At which pressure does the minimum direct gap of WSnO5 (Pmm2) come to 0.885 eV, within 0.003 eV? We answer this with calculations using r2SCAN in VASP. We restrict the calculations to the settings 0, 4, 8 and 12 GPa, since the setup admits no others.

The first run, at 0 GPa, gives 0.892 eV. With the first setting at the edge of the range and its value too high, the search has only one direction to go. It proceeds to 4 GPa, which gives 0.877 eV. The target of 0.885 eV lies between the results for the neighbouring settings 0 GPa and 4 GPa, but neither result falls within the tolerance. The closest is 0 GPa with 0.892 eV. A straight line between the two results reaches the target at about 1.9 GPa.